For ZnCd2Cl6 (single layer), the aim is to find the biaxial strain in its plane at which the film height comes to 2.67 Å, within 0.01 Å, using LDA calculations in VASP 6.6.1. Only the settings 0, +1.2, +2.4 and +3.6 % were available for the runs.

At 0 %, the first run yields 2.81 Å. A value that is too high at an end of the range leaves just one direction to go. So the search moves to +2.4 %. This run gives 2.72 Å.

The last two runs, joined by a straight line, place the target at about +3.7 %. At +3.6 %, the nearest setting to that, the result is 2.67 Å. Here the tolerance is met, and the search stops after three runs in total.

The table below lists all runs described above, in the order in which they were carried out.

```
strain (%)  height (Å)
0                 2.81
2.4               2.72
3.6               2.67
```